**Finding the pressure that gives KLaO2 (R-3m) the right basal-plane lattice thermal conductivity at 300 K**

Calculations with PBEsol in Quantum ESPRESSO are used to track down the pressure at which the basal-plane lattice thermal conductivity at 300 K of KLaO2 (R-3m) comes to 9.68 W/(m K), allowing a margin of 0.20 W/(m K). Because runs can only be performed at 0, 2.5, 5 and 7.5 GPa, the question comes down to choosing among these settings.

A first calculation at 0 GPa yields 6.03 W/(m K). Since the opening run was already at an extreme setting and fell short, the search could only move in one direction from there. It turned next to 2.5 GPa, which yields 7.31 W/(m K). A linear estimate from the last two runs points to roughly 7.1 GPa, so the next run uses the nearest available setting, 7.5 GPa, and yields 9.55 W/(m K). That is within the tolerance, so the search ends there, after three runs.